We have 12 crystals of space group Cm that contain sulfur. We want one with a band gap of 1.62 eV, give or take 0.07 eV. Each candidate is calculated in turn, using LDA in VASP 6.6.1. The table below lists the mean atomic mass of each candidate. These values are already known.

```
candidate      mean atomic mass (u)
Hg6Te3SeS2                      144
Cd3Hg2Te3S2                     119
Zn3SeS2                          57
Al4Cd2Se5S3                      59
Bi2Sb2Te2Se3S                   119
Mg2ZnSeS2                        43
ZnHg3Te2SeS                     129
Zn5CdTeSe3S2                     72
Zn6Te3SeS2                       77
Cd6Te3SeS2                      100
ZrHf2TeSeS4                      87
Zn2HgSeS2                        79
```

We can use a trend seen in crystals of space group Cm that contain sulfur. Those with a higher mean atomic mass mostly have a smaller band gap.

First up: Zn3SeS2. We get a band gap of 1.71 eV. Too high, so the next pick has a higher mean atomic mass. That is Al4Cd2Se5S3, at 59 u, and it comes out at 1.59 eV. So this is the crystal that matches the target of 1.62 eV. The search ends.